This part of the data set asks which of 8 crystals of space group I4_1md that contain oxygen has a density of 5.236 g/cm³, within 0.100 g/cm³. The density is calculated for one candidate at a time with PET-OMAD-S in UPET.

The following table shows the mean atomic mass of all candidates, known in advance.

```
candidate  mean atomic mass (u)
GeSnO4                     42.6
WSiO4                      46.0
HfSnO4                     60.2
SiGeO4                     27.5
NbNO                       41.0
RuSiO4                     32.2
HfSiO4                     45.1
HfGeO4                     52.5
```

The choice of candidates is guided by earlier results for crystals of space group I4_1md that contain oxygen. In these, a higher mean atomic mass has mostly come with a higher density. The search starts with HfSiO4, whose density turns out to be 7.401 g/cm³. The last result is too high, so a crystal with a lower mean atomic mass is next: RuSiO4, whose mean atomic mass is 32.2 u. It gives 5.869 g/cm³. Too high, so the next choice is SiGeO4, whose mean atomic mass is lower (27.5 u). The result is 5.283 g/cm³. This crystal fits the search, and no further candidates are needed.